We sought the pressure at which the volume per atom of ZrC (rock salt) reaches 12.370 Å³, within 0.040 Å³, using SCAN calculations in GPAW 26.7.0. Runs can be carried out only at 0, 4, 8, 12 and 16 GPa, with no intermediate settings.

The search starts at 16 GPa with a result of 12.196 Å³.

So far the value is too low. It is known that pressure lowers the volume per atom, and the search therefore continues with 12 GPa, for which we obtain 12.368 Å³.

This agrees with the target of 12.370 Å³ within the tolerance, and the search therefore ends here.